Using FLEUR with LDA (VWN), runs at several settings were made to find the pressure at which the maximum atomic spin moment of TaCrTe4 (P-6m2) is 2.12 μB, within 0.03 μB. The geometries were not relaxed as part of these calculations, but had been relaxed beforehand with rev-vdW-DF2. Only the settings 0, 1, 2 and 4 GPa were available for the runs.

At 2 GPa, the first calculation gives 2.05 μB.

Since the value is too low and a single run cannot tell which direction to move in, a second run at 4 GPa was needed, and it gives 0.00 μB.

The last step went in the wrong direction, so the next run was made on the other side at 1 GPa, which gives 2.18 μB.

Neither 1 GPa nor 2 GPa meets the tolerance, although the target of 2.12 μB lies between their results and the two settings are neighbours. The closest result is 2.18 μB, from 1 GPa. Drawing a straight line between both results gives about 1.5 GPa for the target.